At what strain along [001] under uniaxial stress does the minimum direct gap of Si2GeO6 (C222) come to 4.732 eV, give or take 0.007 eV? This search answers the question with LDA calculations run in VASP. Runs are available at -2, -1, 0, +1 and +2 % and at no other settings.

The first run, at 0 %, gives 4.674 eV. The value lies below the target. One point does not show the direction of change, so we try -1 % next and get 4.708 eV. The linear estimate from the last two runs is about -1.7 %. The nearest setting we can use is -2 %, and it gives 4.735 eV. With this result inside the tolerance, we stop after three runs.